Which biaxial strain in the (11-20) plane gives B2SbAs (R3m) a basal-plane lattice thermal conductivity at 300 K of 270.07 W/(m K), to within 6.00 W/(m K)? We find out by calculating with PBEsol in VASP. Here the calculations cover 0, +1.5, +3 and +4.5 % and no other settings.

We begin with +1.5 %, which gives 306.08 W/(m K).

We need a lower value but can't tell the direction from one run, so we check +3 %. It gives 268.49 W/(m K).

This one lands close enough to 270.07 W/(m K), inside the tolerance, and the search ends.

If we interpolate between the runs, we hit exactly 270.07 W/(m K) at about +2.94 %.